# Share of In replaced by Al and the lattice parameter a of GaIn2As3 (Cc)

Calculations with PBEsol in VASP 6.6.1 were used to find at which share of In replaced by Al the lattice parameter a of GaIn2As3 (Cc) came to 7.2778 Å, within 0.0200 Å. The settings open to the runs were limited to 0, 25, 50, 75 and 100 %.

The first run, at 100 %, gave 6.9511 Å. Because the first run had already used an extreme setting and its value was too low, the search could only move in one direction. The next run used 75 %, which gave 7.0305 Å. The last step went the right way but not far enough, so the next run was at 50 %, further on. It gave 7.1055 Å. This moved toward the target without reaching it, so the search continued in the same direction to 25 %, which gave 7.1966 Å. From the last two runs, a linear estimate placed the target near 3 %. The closest setting that could be used was 0 %, where the value was 7.2769 Å. This met the target within the tolerance. In all, five runs were made.